We look for a mean nearest-neighbour distance of 2.5732 Å, within 0.0200 Å, among 9 crystals that contain zirconium. One crystal is calculated at a time. The method is MACE-MPA-0+D3(BJ), and the program is MACE.

The mean atomic masses of all candidates are known in advance. They are shown below.

| candidate | mean atomic mass (u) |
|---|---|
| ZrHfSe2S2 (C2/m) | 82.0 |
| Zr2SeS3 (P-3m1) | 59.6 |
| Zr2SiPbO8 (I-4m2) | 45.5 |
| ZrNiGe (half-Heusler) | 74.2 |
| MgZrHfPbO6 (I-4) | 59.7 |
| Ce3ZrO8 (P4/mmm) | 53.3 |
| ZrTiO4 (Cmmm) | 33.8 |
| ZrSnPb2O6 (R3m) | 72.0 |
| ZrHf2TiBr4N4 (Fmm2) | 72.6 |

Candidates are chosen with one trend in mind. In earlier results for crystals that contain zirconium, those with a higher mean atomic mass mostly show a larger mean nearest-neighbour distance.

For Ce3ZrO8, the first candidate, the mean nearest-neighbour distance is 2.3058 Å. The value falls short of the target. The search moves to a higher mean atomic mass. ZrSnPb2O6 has 72.0 u and gives 2.1343 Å. This goes against the rule of thumb. ZrSnPb2O6 moved the result away from the target. Factors other than the mean atomic mass play a part. Since the value was too low, the next candidate needed a higher mean atomic mass. ZrHfSe2S2, at 82.0 u, was run and gave 2.5830 Å. The value for ZrHfSe2S2, 2.5830 Å, is within the tolerance. The search is complete.